From 11 crystals that contain cadmium, a crystal is to be identified whose maximum zone-centre phonon frequency without LO shift is 282 cm⁻¹, within 20 cm⁻¹. The maximum zone-centre phonon frequency without LO shift is obtained one candidate at a time from PBEsol calculations in the unnamed plane-wave code.

For each candidate, the volume per atom has already been calculated. The values are as follows.

| candidate | structure | volume per atom (Å³) |
|---|---|---|
| GdCd | CsCl type | 25.6 |
| Cd5HgS6 | P3m1 | 24.8 |
| CaCdGeP2 | P6_3mc | 22.7 |
| MgCdTe2 | P-4m2 | 33.7 |
| Cd3Hg2Te5 | R3m | 34.3 |
| CdSO3 | P2_1/m | 12.5 |
| MgCd2Se3 | Cc | 27.4 |
| K4CdAsP | R3m | 36.2 |
| Cd5S4O | I-4m2 | 22.6 |
| Be4CdSe2S3 | R3m | 17.1 |
| Ce2CdSnO6 | R3 | 14.9 |

Among crystals that contain cadmium, the maximum zone-centre phonon frequency without LO shift has in earlier results mostly fallen as the volume per atom rises, and the search is guided accordingly.

The first crystal calculated is Cd3Hg2Te5, with a result of 154 cm⁻¹.

The value is too low. Taking MgCdTe2 next, whose volume per atom is 33.7 Å³ and thus smaller, gives 255 cm⁻¹.

To raise the result, the search moves to a smaller volume per atom: MgCd2Se3, with 27.4 Å³, gives 283 cm⁻¹.

This crystal is therefore the one sought, and the search ends.